Which of 9 crystals of space group I-4m2 that contain sulfur has a density of states near the Fermi level of 0.317 states/eV per atom, within 0.010 states/eV per atom? We calculate density of states near the Fermi level for one candidate at a time, at the PBEsol level with GPAW. As a starting point, the table below gives the volume per atom of each candidate from earlier calculations.

<table>
<tr><th>candidate</th><th>volume per atom (Å³)</th></tr>
<tr><td>CsCoCuS2</td><td>20.3</td></tr>
<tr><td>In2GeTe2S2</td><td>24.7</td></tr>
<tr><td>LiCuAgS2</td><td>15.7</td></tr>
<tr><td>GeAs2Te2S2</td><td>22.6</td></tr>
<tr><td>TiSeSN2</td><td>14.1</td></tr>
<tr><td>MgCu2SeS2</td><td>19.7</td></tr>
<tr><td>In2GeS4</td><td>20.9</td></tr>
<tr><td>ZrSeSN2</td><td>15.6</td></tr>
<tr><td>GaSnSbS4</td><td>21.8</td></tr>
</table>

Earlier results for crystals of space group I-4m2 that contain sulfur indicate that those with a larger volume per atom mostly have a lower density of states near the Fermi level, which is used to guide the search. The calculation for TiSeSN2 comes first and returns 0.605 states/eV per atom. Next is CsCoCuS2, whose volume per atom of 20.3 Å³ is larger. Its result is 0.813 states/eV per atom. Against expectation, CsCoCuS2 moves the result away from the target, so more than volume per atom is at work. The search proceeds. A larger volume per atom is needed, and GeAs2Te2S2 (22.6 Å³) is calculated next, returning 0.322 states/eV per atom. Since this agrees with the target of 0.317 states/eV per atom, the search ends with this crystal.